# Looking through point defects in crystals that contain zirconium for the required substitution energy

I have 11 point defects in crystals that contain zirconium to choose from, and I want one with a substitution energy of 8.0 eV within 0.2 eV. I compute the substitution energy for one candidate at a time, with PBE in VASP. Here are the known values of the change in volume per atom for the candidates, taken from earlier calculations.

| candidate | crystal structure | defect | change in volume (%) |
|---|---|---|---|
| Zr2HCl | P-4m2 | Ti-doped, cell of 32 atoms | −0.97 |
| ZrHfN2 | P4/mmm | Na-doped, cell of 32 atoms | 0.22 |
| Y4ZrHfO10 | Amm2 | Ca-doped, cell of 32 atoms | 0.49 |
| ZrP2 | Pnma | Hf-doped, cell of 24 atoms | −0.27 |
| ZrRuP | P-62m | Au-doped, cell of 27 atoms | 1.21 |
| Zr4Pt3RuSi4 | Pm | As-doped, cell of 24 atoms | 0.62 |
| ZrWC | P3m1 | Ti-doped, cell of 27 atoms | −1.35 |
| ZrHf2BC2 | P3m1 | Ta-doped, cell of 24 atoms | −1.59 |
| Zr2SiGeO8 | I-4 | Bi-doped, cell of 24 atoms | 3.47 |
| ZrSO | P2_13 | Cl-doped, cell of 24 atoms | 0.25 |
| ZrHfO4 | P2_1 | Y-doped, cell of 24 atoms | 2.17 |

I used a trend from earlier results for point defects in crystals that contain zirconium. Those with a larger change in volume per atom mostly also have a higher substitution energy.

The first candidate is Au-doped ZrRuP, with a substitution energy of 1.4 eV.

The value is below the target. I therefore chose Bi-doped Zr2SiGeO8, with its larger change in volume per atom of 3.47 %, and got 8.1 eV.

This is the crystal I was looking for, so the search ends after two runs.